# Setting the maximum zone-centre vibration frequency of Hf5NbC6 (C2/m) through the choice of share of Hf replaced by Al

Task: find the share of Hf replaced by Al at which Hf5NbC6 (C2/m) has a maximum zone-centre vibration frequency of 628 cm⁻¹ ± 4 cm⁻¹, using MACE-MPA-0 in MACE 0.3.16. Runs can be done only at 20, 60, 80 and 100 %.

We start at 20 % and obtain 688 cm⁻¹.

The first run used an end setting of the range and its result was too high, so only settings on one side remain. The next is 60 %, which gives 660 cm⁻¹.

The change helped but was not enough. At 80 %, further along, the result is 630 cm⁻¹.

The target is met at 80 %, with 630 cm⁻¹, after three runs in total.